For In2SeS (P-6m2), the lattice parameter a depends on the share of In replaced by Ga. We look for the setting that gives 3.941 Å, within 0.010 Å, using PBE+D3(BJ) in GPAW. Only a fixed set of settings can be run: 0, 25, 50, 75 and 100 %.

The search begins at 50 %, and this run gives 3.810 Å. This falls short of the target. A single run cannot tell us which way to move, so we add a run at 0 %. It gives 3.945 Å. This meets the target of 3.941 Å within the tolerance. The search took two runs. For exactly 3.941 Å, interpolation between the runs suggests a setting of about 1.5 %.